Calculations with Quantum ESPRESSO at the rev-vdW-DF2 level were used to find the pressure for which the mean nearest-neighbour distance of ScGe2SbTe5 (P3m1) lies within 0.0010 Å of 2.9003 Å. Only a fixed set of settings could be run, namely 0, 0.5, 1 and 2 GPa.

A first run at 0 GPa resulted in 2.9295 Å. The last result was too high, and because pressure usually brings the atoms closer together, the following run used 0.5 GPa. It returned 2.9215 Å. From a straight line through the previous two runs, I estimated about 1.82 GPa. The nearest setting available was 2 GPa, where the value came out as 2.9002 Å. The result meets the target of 2.9003 Å within the tolerance, which ended the search after three runs.

All of the calculations discussed above are summarised in the following table in order of execution.

| pressure (GPa) | mean nearest-neighbour distance (Å) |
|---|---|
| 0 | 2.9295 |
| 0.5 | 2.9215 |
| 2 | 2.9002 |